Among 16 crystals that contain lutetium, the one with an elastic constant C44 of 53 GPa, within 4 GPa, is sought. The elastic constant C44 is calculated for one candidate at a time, with MACE-MPA-0 in MACE.

Values of formation energy from earlier calculations are available for all candidates. They are shown here.

```
candidate   structure  formation energy (eV/atom)
Lu2YSc3O9        P3m1                     -3.6329
LuScIn2O6       P-3m1                     -2.6465
LuGaO3             R3                     -2.7809
LuIn2BiO6       P-3m1                     -2.1255
LuInCu2O4       P-3m1                     -1.9395
LiLu4AlTe8      F-43m                     -1.1507
LuY2N3          P-3m1                     -1.7966
LuTiN2         P4/mmm                     -1.7272
LuYAu6           R-3m                     -0.6660
Lu2ZnS4        spinel                     -1.6961
LuAl5          P6/mmm                     -0.1123
Lu3MgO          Pm-3m                     -1.2468
LaLuScAlO6         R3                     -3.4362
LuCuO2           R-3m                     -2.5955
LaLuY2O6         P3m1                     -3.6314
LuYBiP            R3m                     -1.1845
```

Among crystals that contain lutetium, a higher formation energy has mostly been found together with a lower elastic constant C44. The choice of candidates is guided by this.

The search begins with LuYAu6. It gives 9 GPa.

The value is too low. The next candidate, LuY2N3, has a lower formation energy (-1.7966 eV/atom). For it, 121 GPa is obtained.

The last two results are joined by a straight line. It meets the target near a formation energy of -1.1102 eV/atom. So LiLu4AlTe8 is taken, at -1.1507 eV/atom, and gives 15 GPa.

A linear estimate points to a formation energy of about -1.3822 eV/atom. Among the remaining crystals, Lu3MgO is closest (-1.2468 eV/atom). For it, 54 GPa is found.

The target of 53 GPa is met by this crystal. The search stops here.